The question is at which pressure the minimum direct gap of HfSnSe4 (P-3m1) reaches 1.45 eV, within 0.01 eV. Calculations with LAK in VASP answer it. The crystal structures had been relaxed beforehand with PBE+D3(BJ). Each run must use one of the settings 0, 1.5, 3 and 6 GPa.

A first calculation at 1.5 GPa yields 1.48 eV. The result is too high. A second point is needed to find the direction. At 0 GPa the value is 1.51 eV. By a linear estimate, the target lies near 3.0 GPa. The next run uses 3 GPa, which is nearest. It gives 1.45 eV. The result matches the target of 1.45 eV within the tolerance. The search stops after three runs.